### Matching a required longitudinal speed of sound among crystals that contain nitrogen

Among 9 crystals that contain nitrogen, one with a longitudinal speed of sound of 6.80 km/s, within 0.08 km/s, is sought. Calculations use PET-OMat-S in UPET, one candidate per run. For each candidate, the volume per atom is available from earlier calculations. The values are as follows.

| candidate | volume per atom (Å³) |
|---|---|
| ZrHfTiN3 (C2/m) | 11.2 |
| Mn3PdN (Pm-3m) | 12.2 |
| HoN (rock salt) | 14.5 |
| ScAl2InN4 (Pm) | 12.7 |
| HfWMo2N4 (P2/m) | 10.5 |
| Zr2NbCN2 (P3m1) | 12.0 |
| Ta5VC2N4 (Cm) | 11.4 |
| Ti3MoCN (Imm2) | 12.9 |
| Ti6CN5 (C2/m) | 9.7 |

For crystals that contain nitrogen, earlier results link a larger volume per atom to a lower longitudinal speed of sound in most cases. This trend guides which candidate comes next.

The first candidate is Zr2NbCN2, with a longitudinal speed of sound of 7.68 km/s. The value is too high. Ti3MoCN, whose volume per atom is larger at 12.9 Å³, gives 6.81 km/s. With this result inside the tolerance, this crystal is the answer. The search ends.